Finding the share of Sn replaced by In at which SiSn2Pb (Pmm2) reaches a set density of states near the Fermi level

The aim is the share of Sn replaced by In at which the density of states near the Fermi level of SiSn2Pb (Pmm2) comes to 0.169 states/eV per atom, within 0.005 states/eV per atom. The runs use PBEsol+D3(BJ) in GPAW 26.7.0. Before these calculations, all structures had been relaxed with PBE. No setting other than 0, 6.25, 12.5 and 25 % can be run.

The first run, at 6.25 %, gives 0.199 states/eV per atom. One run cannot show the direction for a value above the target. A run at 25 % is added and gives 0.258 states/eV per atom.

The last step went the wrong way. The next run, on the other side at 0 %, gives 0.166 states/eV per atom. The value falls within the tolerance, and no further runs are needed. Exactly 0.169 states/eV per atom would follow at about 0.57 %, by interpolation between the runs.